The question is at which strain along [0001] under uniaxial stress the transverse strain of AlFe3O6 (R3) reaches −0.195 %, within 0.040 %. Calculations with PBE in VASP 6.6.1 answer it. Values can be obtained at -1.6, -0.8, +0.8 and +1.6 %, but not in between.

The first setting is −1.6 %. It gives 0.414 %.
The next run uses +0.8 % and gives −0.204 %. This choice follows from the last result, which was too high, and from the fact that a crystal that is stretched in one direction usually shrinks across it.
This is within the tolerance. The search ends here.